Biaxial strain in the (0001) plane required for a given minimum direct gap in SnS2 (P6_3mc)

The search determines the biaxial strain in the (0001) plane at which the minimum direct gap of SnS2 (P6_3mc) reaches 1.129 eV to within 0.004 eV, using LDA calculations in SIESTA. Values exist only at -1, 0, +1 and +2 %, with no intermediate settings.

At +2 % the result is 0.824 eV. A value below the target at the outermost setting leaves settings on one side only. The next, +1 %, yields 1.070 eV.

Going further in the same direction, the run at 0 % gives 1.130 eV. The result matches the target of 1.129 eV within the tolerance, so the search ends after three runs.